I wanted the pressure at which Al2Ru (Fddd) has a lattice parameter b of 7.9110 Å, to within 0.0060 Å. To find it, I ran PBEsol in Quantum ESPRESSO. Runs are possible at 0, 2, 4 and 8 GPa and at no other settings.

I began with 0 GPa and got 7.9753 Å. The result so far is too high. Since pressure usually shortens the lattice parameters, I moved to 4 GPa, which gives 7.9102 Å. That is within the tolerance, so the search ends here. If I interpolate between runs, the setting for exactly 7.9110 Å is about 3.95 GPa.